Which of 8 crystals of space group P4/mbm has a maximum zone-centre phonon frequency without LO shift of 167.7 cm⁻¹, within 30.0 cm⁻¹, is examined here with PBE in GPAW, the maximum zone-centre phonon frequency without LO shift being calculated for one candidate at a time.

Values of the volume per atom are available from earlier calculations for all candidates and are collected in the table below.

| candidate | volume per atom (Å³) |
|---|---|
| Hf3Ge2 | 19.05 |
| Na2HCl | 18.88 |
| KCaI3 | 44.77 |
| Li3Ge2 | 17.15 |
| Li2HCl | 14.03 |
| KBaI3 | 56.15 |
| Sr2ZrSnO6 | 13.89 |
| Y3Ag2 | 26.19 |

Earlier results for crystals of space group P4/mbm show that those with a larger volume per atom mostly have a lower maximum zone-centre phonon frequency without LO shift. This trend was used to guide the choice of candidates.

The first crystal examined is Li2HCl, and its maximum zone-centre phonon frequency without LO shift is 897.6 cm⁻¹. The value is too high, and KCaI3, having a larger volume per atom of 44.77 Å³, is therefore examined. It gives 169.7 cm⁻¹. The target of 167.7 cm⁻¹ is reached within the tolerance, and the search was completed after two runs with this crystal.